We had 10 crystals of space group Cm that contain phosphorus and wanted one with a band gap of 0.34 eV, give or take 0.04 eV. Each candidate took its own PBEsol calculation in Quantum ESPRESSO, one after the other. The geometries came from an earlier relaxation with PBE.

The table below gave the mean atomic mass of each candidate, known before the search started.

| candidate | mean atomic mass (u) |
|---|---|
| Al6Sb3As2P | 59 |
| Ta2SbPS2 | 96 |
| Nb3AsP2 | 69 |
| Al2B4P5N | 22 |
| Al2SbP | 52 |
| Al3SbAsP | 51 |
| Ga2In2SbP3 | 73 |
| Ga2In3Sb2P3 | 82 |
| Nb2SbPS2 | 67 |
| AlGa4P5 | 46 |

We relied on a trend from earlier results for crystals of space group Cm that contain phosphorus: a higher mean atomic mass mostly came with a smaller band gap. We picked Al3SbAsP to start with, and it came out at 0.57 eV. With the result above the target, we chose Nb2SbPS2, which had a higher mean atomic mass at 67 u, and got 0.00 eV. We drew a straight line through the last two points, which hit the target at a mean atomic mass of about 57 u. The closest remaining candidate was Al6Sb3As2P (59 u), and it came out at 0.32 eV. We stopped at Al6Sb3As2P, with 0.32 eV, close enough to 0.34 eV and reached after three runs.